Let us ask at what biaxial strain in the (0001) plane the density of FeCoSi4 (R-3m) equals 4.858 g/cm³, allowing a tolerance of 0.010 g/cm³. The answer comes from calculations with PBE, made in CP2K. We are restricted to the settings -2.4, -1.2, 0, +1.2 and +2.4 %, since these are the only ones for which calculations can be run.

A first calculation at −1.2 % yields 4.916 g/cm³. It helps here to recall that stretching a crystal usually lowers its density. The value obtained so far is too high, so the next run uses +1.2 %, on the side this indicates, and yields 4.805 g/cm³. A straight line through the last two runs reaches the target at about +0.1 %. The nearest setting available is 0 %, which gives 4.864 g/cm³. The result meets the target of 4.858 g/cm³ within the tolerance, which ends the search after three runs.